Question: which of the 10 crystals that contain fluorine reaches a heat capacity at 300 K of 23.72 J/(K·mol of atoms), within 0.20 J/(K·mol of atoms)? It is answered by calculating one candidate at a time with PBEsol in VASP 6.6.1. Each candidate's mean atomic mass is listed here:

```
candidate,structure,mean atomic mass (u)
CsF,rock salt,75.95
BaPbF4,P4/mmm,70.09
BaSrF4,P4/mmm,50.16
AlInF6,R-3,31.97
RbMgF3,cubic perovskite,33.35
BaAgSF,P4/nmm,74.06
SrCa3F8,Pm-3m,29.99
SrPbF4,P4/mmm,61.80
NaHF2,R-3m,15.50
CaPbF4,P4/mmm,53.88
```

Since earlier results for crystals that contain fluorine mostly pair a higher mean atomic mass with a higher heat capacity at 300 K, this trend directs the search. First comes BaAgSF. Its heat capacity at 300 K is 24.51 J/(K·mol of atoms). That is too high, so a crystal with a lower mean atomic mass comes next: BaPbF4, with a mean atomic mass of 70.09 u. It gives 24.78 J/(K·mol of atoms). With BaPbF4, the result moved away from the target, which the rule of thumb did not predict. Mean atomic mass is not everything, and the search continues. To bring the value down, CaPbF4 is taken next, since its mean atomic mass is lower (53.88 u). The result is 23.76 J/(K·mol of atoms). The search therefore ends here, after three runs, with the crystal that reaches 23.72 J/(K·mol of atoms).